The aim is to find, by calculation with PBEsol in Quantum ESPRESSO, the biaxial strain in the (010) plane for which the density of NbMoO4 (C2/m) equals 6.02 g/cm³ within 0.03 g/cm³. Calculations are available at -2.4, -1.2, 0, +1.2 and +2.4 % and at no other settings.

A first calculation is made at 0 % and returns 6.29 g/cm³.

It is known that stretching a crystal usually lowers its density. Given a value that is too high, the search turns to +2.4 %, where the result is 6.02 g/cm³.

The target of 6.02 g/cm³ is thereby met within the tolerance, after two runs in all.